This search asks which of 10 crystals of three elements reaches a volume per atom of 36.59 Å³, within 0.60 Å³. We use r2SCAN in VASP 6.6.1 and calculate one candidate at a time. To guide the search, we can use the mean atomic mass of each candidate, which is already known and given in the table.

\begin{tabular}{lrr}
\hline
candidate & structure & mean atomic mass (u) \\
\hline
Li2IBr & P4/mmm & 55 \\
CsCd4As3 & P4/mmm & 101 \\
CuWSe4 & P-1 & 94 \\
ScIn2N3 & P-3m1 & 53 \\
Ta2PtW & Ama2 & 185 \\
CrWO6 & P4/mmm & 41 \\
Ni4SiSn3 & Pm & 77 \\
ZrHfO4 & P4/mmm & 56 \\
GeSn3Pb4 & P2 & 157 \\
Zr2SiGe3 & C2 & 71 \\
\hline
\end{tabular}

To choose among the candidates, we relied on a trend seen in earlier results for crystals of three elements: a higher mean atomic mass mostly goes with a larger volume per atom. First we calculate CuWSe4, which gives 21.69 Å³. We need to bring the value up, so the next crystal should have a higher mean atomic mass. We pick GeSn3Pb4 (157 u) and get 36.84 Å³. That matches the target of 36.59 Å³, and so this crystal is the one sought. The search took two runs in total.